## Locating a crystal with a set band gap among crystals that contain gallium

Task: find which of 15 crystals that contain gallium has a band gap of 0.96 eV, within 0.08 eV. The band gap is calculated for one candidate at a time with LDA in GPAW 26.7.0. All structures were first relaxed with r2SCAN+D3(BJ) and then used as input. Values of mean atomic mass, available for all candidates, are given in the following table.

| candidate | structure | mean atomic mass (u) |
|---|---|---|
| GaB5PN5 | P3m1 | 19 |
| Ga3InSe4 | Cm | 80 |
| GaS | R3m | 51 |
| AlGa2InO6 | Cm | 38 |
| Ga5SbTe7Se2 | P3m1 | 101 |
| Ga3InTe2SeS | Cm | 86 |
| Ga4Se3S | Cm | 68 |
| Ga6In2Te3Se5 | P3m1 | 89 |
| Ga5InTe6 | Cm | 102 |
| GaSeBr7 | Pc | 79 |
| Ga4TeSe3 | P-3m1 | 80 |
| Ga3InSe4 | P3m1 | 80 |
| GaInSe2 | P-3m1 | 86 |
| Ga2In2Te2SeS | Cm | 92 |
| GaSe | R3m | 74 |

Earlier results for crystals that contain gallium show that those with a higher mean atomic mass mostly have a smaller band gap. This guides the choice of candidates.

Starting with Ga5SbTe7Se2, the calculated band gap is 0.00 eV.

This is too low, so a crystal with a lower mean atomic mass is next: Ga4Se3S, with 68 u. It gives 0.92 eV.

This crystal meets the target, and no further candidates need to be checked.